Crystals of two elements with a desired quasiparticle mass enhancement

Among 11 crystals of two elements, we seek one with a quasiparticle mass enhancement of 2.322 ± 0.050, computing candidates in turn with PBEsol+DMFT using w2dynamics 1.1.5 on the bands of Quantum ESPRESSO 7.5. Before these calculations, each structure was relaxed with PBEsol. The DMFT results are for the paramagnetic state at 600 K. Earlier calculations give the maximum instantaneous d-shell moment of each candidate:

```
candidate   structure  max. instantaneous moment of a d shell (μB)
In2Rh          I4/mcm                                          1.1
VPt4             I4/m                                          1.9
Co5Pd3           Amm2                                          1.8
V8Cr           I4/mmm                                          2.0
NiH3             R-3c                                          1.0
Cr3Pt           Pm-3n                                          2.1
TiCo        CsCl type                                          1.6
Ti2N           rutile                                          1.6
FeCo8          I4/mmm                                          2.3
Fe3N            P-6m2                                          2.2
TiCo3      Cu3Au type                                          1.6
```

For crystals of two elements, earlier results link a larger maximum instantaneous d-shell moment mostly to a larger quasiparticle mass enhancement. This guides the selection. For TiCo, the first candidate, the quasiparticle mass enhancement is 1.596. The result falls short of the target. Next is V8Cr, with a larger maximum instantaneous d-shell moment of 2.0 μB, which yields 1.300. Contrary to the rule of thumb, V8Cr moved the result away from the target. The maximum instantaneous d-shell moment alone does not decide, and the search goes on. Since the value lies below the target, we turn to FeCo8, whose maximum instantaneous d-shell moment is larger at 2.3 μB. It gives 2.296. This crystal fulfils the requirement, and the search is complete after three runs.